**Selection of a crystal with a target density from crystals that contain tin**

Among 11 crystals that contain tin, a crystal is sought whose density equals 2.541 g/cm³ to within 0.300 g/cm³. Candidates are calculated one after the other with PBE in GPAW 26.7.0. For all candidates, the mean atomic mass is available beforehand. The values are as follows.

| candidate | mean atomic mass (u) |
|---|---|
| Si8Ge2SnC (Cm) | 42 |
| Si11Sn (C2) | 36 |
| Cs4SnPbSe6 (Cm) | 111 |
| Li3Pt3Sn2 (Pmm2) | 105 |
| Ge4SnTe4S (Cm) | 95 |
| InNiAu2Sn (P3m1) | 137 |
| GeSnO4 (Pnc2) | 43 |
| SiGeSn (Cm) | 73 |
| Cu4SiSnO8 (P2/m) | 38 |
| SiGe3Sn2N8 (Pm) | 43 |
| Cu2AgAu2PdSn2 (Pm) | 122 |

In earlier results for crystals that contain tin, the mean atomic mass and the density mostly rise together: a higher mean atomic mass goes with a higher density. This is used to select candidates.

The first crystal calculated is SiGeSn, with the result 4.611 g/cm³. With the value too high, SiGe3Sn2N8 is chosen next for its lower mean atomic mass of 43 u. Its result is 5.165 g/cm³. For SiGe3Sn2N8, the result deviates further from the target, which the rule of thumb does not predict. Factors other than the mean atomic mass evidently contribute, and the search continues. With the value too high, Si11Sn is chosen next for its lower mean atomic mass of 36 u. Its result is 2.745 g/cm³. This crystal is the one looked for, and no further candidates need to be examined.